# Screening point defects in crystals that contain silicon for a chosen maximum gap near the Fermi level

In this exercise, the maximum gap near the Fermi level of 12 point defects in crystals that contain silicon is calculated candidate by candidate with PBE in Quantum ESPRESSO, until one is found at 0.58 eV within 0.10 eV. The distance to the site's neighbours of each candidate is known from earlier calculations and is listed in the following table.

| candidate | crystal structure | defect | mean distance to neighbours (Å) |
|---|---|---|---|
| Si5Ge7N16 | P1 | C-doped, cell of 28 atoms | 1.878 |
| Mg4SiGeO8 | P3m1 | 25% Ag | 2.385 |
| Y2Si3N4O3 | P-42_1m | Ge-doped, cell of 48 atoms | 1.846 |
| Si3N4 | I-43d | O-doped, cell of 28 atoms | 1.835 |
| Ge2SiN4 | P2_1/m | O-doped, cell of 28 atoms | 1.889 |
| SiGe5N8 | Pm | C-doped, cell of 28 atoms | 1.898 |
| TiSiO4 | Cmmm | 25% F | 2.096 |
| RuSi | P2_13 | 12.5% Fe | 2.661 |
| HfSi2SnO8 | I-4m2 | Sc-doped, cell of 48 atoms | 2.238 |
| Si2Ge | P3m1 | Al-doped, cell of 24 atoms | 2.439 |
| SiO2 | P4_2/mnm | F-doped, −3.6% biaxial strain in the (001) plane, cell of 24 atoms | 1.938 |
| SnSiO4 | C222_1 | Sb-doped, cell of 24 atoms | 2.010 |

Earlier results for point defects in crystals that contain silicon show that those with a larger distance to the site's neighbours mostly have a smaller maximum gap near the Fermi level. This guides the choice of the next candidate. We begin with Sc-doped HfSi2SnO8, for which the calculation gives 2.79 eV. Too high a value calls for a larger distance to the site's neighbours. The next candidate is Al-doped Si2Ge, at 2.439 Å, and it yields 0.40 eV. Assuming a straight-line relation between the last two results, we arrive at a distance to the site's neighbours of about 2.424 Å. Taking Mg4SiGeO8 with 25% Ag, at 2.385 Å the nearest remaining, we find 2.25 eV. Consider what the calculations have established. By the guiding rule and the values already obtained, the sought crystal ought to have a distance to the site's neighbours lying between 2.385 Å and 2.439 Å. Among the candidates not yet examined, none does. The search therefore finds no crystal, and the nearest result remains 0.40 eV for Al-doped Si2Ge.